### Worked example: the pressure at which Mo4Te4Se3S (Cm) reaches a given lattice parameter c

Worked exercise: using rev-vdW-DF2 in VASP, determine the pressure for which the lattice parameter c of Mo4Te4Se3S (Cm) equals 5.84 Å to within 0.01 Å. We are restricted to the settings 0, 2, 4, 6 and 8 GPa, since runs are possible at these and at no others.

Starting at 0 GPa, the result is 5.88 Å. It is known that pressure usually shortens the lattice parameters. With the present result too high, that points us towards 2 GPa, and the calculation there gives 5.84 Å. The value is now close enough to 5.84 Å, and no further runs are needed.